**Determination of the biaxial strain in the (0001) plane at which Li2TaAsO6 (R3) reaches a specified minimum direct gap**

The aim is to determine the biaxial strain in the (0001) plane for which Li2TaAsO6 (R3) attains a minimum direct gap of 4.84 eV, within a tolerance of 0.01 eV. The calculations are carried out in GPAW 26.7.0 with HSE06@PBE. The calculations start from structures that had already been relaxed at the PBE level. Calculations are available only at the following settings: -1.2, 0, +1.2 and +2.4 %.

A first calculation at 0 % returns 4.82 eV. This is below the target. Since a single run does not show which direction to take, a second run is made at -1.2 %. It gives 4.88 eV. Between the neighbouring settings -1.2 % and 0 % the result passes the target of 4.84 eV, but neither setting comes within the tolerance. The setting 0 % gives the closest value, 4.82 eV. Interpolating linearly, the target would be reached at roughly -0.4 %.